The question is at which biaxial strain in the (001) plane the mean nearest-neighbour distance of GeSnO4 (P2_1/c) equals 1.9075 Å, to within 0.0010 Å. It is answered by PET-MAD-S 1.6 calculations carried out in UPET 0.3.1. Runs are available only at the following settings: -1.6, -0.8, 0, +0.8 and +1.6 %.

First run: setting 0 %, result 1.9125 Å. The current result is too high. It is known that stretching a crystal usually moves its atoms apart. Accordingly, −0.8 % is chosen next. Result: 1.9069 Å.

The tolerance is met. No further runs are made. The exact target value of 1.9075 Å lies at about −0.714 %, according to interpolation between runs.